Selecting from crystals of space group P31m by effective hole mass

Among 16 crystals of space group P31m, the aim is an effective hole mass of 0.96 mₑ within 0.02 mₑ. Candidates are calculated one after another with PBEsol in VASP.

For each candidate, earlier calculations provide the band gap:

| candidate | band gap (eV) |
|---|---|
| Mg3Zn2CdSe3S3 | 1.7 |
| Zn3Be3TeSe3S2 | 2.5 |
| Al3Ga3As5N | 0.6 |
| Mg3Zn5CdSe9 | 1.3 |
| Zn3Si2GeC3S3 | 1.3 |
| Zn6Se5S | 1.4 |
| Al5InAs6 | 1.5 |
| Cd5HgTe6 | 0.4 |
| Al5InN6 | 3.0 |
| AlIn2B3N6 | 2.0 |
| Al5InP6 | 1.7 |
| Al3GaB2As6 | 0.5 |
| Ga3In3SbP5 | 0.8 |
| Al5InSb6 | 0.8 |
| InB5N6 | 4.3 |
| AlGa5N6 | 2.3 |

In earlier results for crystals of space group P31m, those with a larger band gap were mostly the ones with a larger effective hole mass. This is used to pick the next candidate.

First comes AlIn2B3N6, whose effective hole mass comes out as 0.66 mₑ.

This is too low, so a crystal with a larger band gap comes next: Al5InN6, whose band gap is 3.0 eV. It gives 0.68 mₑ.

Since the result is too low, the next candidate has a larger band gap. InB5N6, with 4.3 eV, gives 0.96 mₑ.

With this crystal found, the search is complete after three runs.